## Surface energy as the selection criterion among films with (101) faces that contain gold

The aim was to find which of 8 films with (101) faces that contain gold had a surface energy of 2.743 J/m², within 0.080 J/m². The surface energy was calculated for one candidate at a time with PBEsol in the unnamed plane-wave code. Values of mean nearest-neighbour distance for all candidates were available from earlier calculations and are tabulated below.

```
candidate      crystal structure    film  mean nearest-neighbour distance (Å)
Sc3AuRu2(101)             P4/mmm  12.3 Å                                 2.66
Nb8Au(101)                I4/mmm   6.4 Å                                 2.67
Tl2Au(101)                I4/mcm  11.1 Å                                 2.90
RbIn2Au4(101)             I4/mcm   9.1 Å                                 2.81
Zr4AgAu(101)              P4/mmm  12.5 Å                                 2.94
TiAu4(101)                  I4/m  10.1 Å                                 2.73
V8Au(101)                 I4/mmm  11.6 Å                                 2.44
AgAu(101)                 P4/mmm   9.4 Å                                 2.85
```

The choice of candidates followed a trend seen in earlier results for films with (101) faces that contain gold: where the mean nearest-neighbour distance was larger, the surface energy was mostly lower.

The search began with AgAu(101), which gave 1.020 J/m². Since the value fell short of the target, V8Au(101) was chosen for its smaller mean nearest-neighbour distance of 2.44 Å. Its result was 2.759 J/m². With this result inside the tolerance, the crystal was identified and no further candidates were examined. The search used two runs.